We search for the pressure that gives HfN (rock salt) a Young's modulus of 433.0 GPa within 3.0 GPa. The Young's modulus is calculated with PBEsol in VASP 6.6.1. Only the settings 0, 3, 6 and 12 GPa are available for calculation.

The first run, at 6 GPa, gives 459.1 GPa. This is above the target. Since one run gives no direction, a second is made at 3 GPa. The result is 446.2 GPa. From a straight line through the last two results, the target lies at about -0.1 GPa. The next run is at 0 GPa and gives 433.0 GPa. This is within the tolerance. The search is complete.

The runs described above are summarized below in the order in which they were performed.

```
pressure (GPa)  Young's modulus (GPa)
6                               459.1
3                               446.2
0                               433.0
```